Task: find the biaxial strain in the (0001) plane at which the band gap of AlInP2 (R3m) reaches 1.055 eV, within 0.030 eV. Calculations use PBEsol+D3(BJ) in GPAW. Runs can only be made at the following settings: -4.5, -3, -1.5 and 0 %.

A first run at 0 % gives a value of 1.221 eV.

Setting −1.5 % was chosen next. The first run, at the end of the available range, had given a value above the target, which leaves only settings on one side. The run with −1.5 % gives 1.046 eV.

This is within tolerance of the target, and the search ends.